Using PBE0 in PySCF, we calculate the minimum direct gap of 10 crystals that contain phosphorus one by one until a value of 1.25 eV, within 0.08 eV, is found. Structural relaxation had been carried out with PBEsol before the present calculations. The table below gives the known mean atomic mass for every candidate.

```
candidate           mean atomic mass (u)
In4SbP3 (P-43m)                       84
Al3InAs2P2 (P-4m2)                    51
In3As2P (P3m1)                        88
BP (zinc blende)                      21
Al2InP3 (Imm2)                        44
In4AsP3 (P-43m)                       78
In4BiP3 (P-43m)                       95
Al3SbP2 (P3m1)                        44
AlInAsP (R3m)                         62
Ga2AsP (P3m1)                         61
```

The choice of candidates follows a trend from earlier results for crystals that contain phosphorus: a higher mean atomic mass mostly comes with a smaller minimum direct gap.

The first candidate is Al2InP3, with a calculated minimum direct gap of 3.09 eV.

To lower the result, we select In4AsP3, with a higher mean atomic mass of 78 u. Its value is 1.68 eV.

Drawing a straight line through the last two points gives a mean atomic mass of about 88 u for the target. In3As2P, with 88 u, is the nearest of those left and gives 1.07 eV.

The linear estimate from the last two results places the target near a mean atomic mass of 85 u. The closest remaining candidate is In4SbP3, at 84 u, which yields 1.22 eV.

This crystal meets the target, and no further candidates are examined.